The task is to find which of 9 crystals of space group C2/m has an effective hole mass of 0.346 mₑ, within 0.030 mₑ. The effective hole mass is calculated for one candidate at a time, with WC in FLEUR. The structures used here come from an earlier relaxation with PBEsol.

Earlier calculations give the band gap of each candidate. The table lists them.

| candidate | band gap (eV) |
|---|---|
| Sc6GaInN8 | 0.586 |
| Sc2Al3GaN6 | 1.667 |
| YScAl2N4 | 0.687 |
| RbK5I6 | 3.897 |
| Zn3Si2GeN6 | 1.543 |
| K2MgHfO4 | 3.718 |
| Sc6AlInN8 | 0.528 |
| GaAlN2 | 1.863 |
| SrCaMg4Sb4 | 0.808 |

Among crystals of space group C2/m, a larger band gap mostly goes with a larger effective hole mass. Earlier results show this. The choice of candidate follows from it. The first candidate is Zn3Si2GeN6. Its effective hole mass comes out at 0.744 mₑ. The result is above the target. So a crystal with a smaller band gap comes next: Sc6AlInN8, at 0.528 eV. It yields 0.359 mₑ. The target is met by Sc6AlInN8, with 0.359 mₑ. In all, two runs were made.